**Solution sheet: share of Ca replaced by Zr and the lattice parameter a of CaAl2 (cubic Laves)**

Goal: the share of Ca replaced by Zr where CaAl2 (cubic Laves)'s lattice parameter a comes to 7.9458 Å, within 0.0080 Å. Calculations are done with SevenNet-0 in SevenNet. The choice of setting is limited to 0, 6.25, 12.5 and 25 %.

We begin at 6.25 % and get 7.9806 Å. This is too high. One run does not show which way to go. So a second run is made at 12.5 %. It gives 7.9424 Å. This is within the tolerance. The search ends. Interpolation between the runs puts exactly 7.9458 Å at about 11.94 %.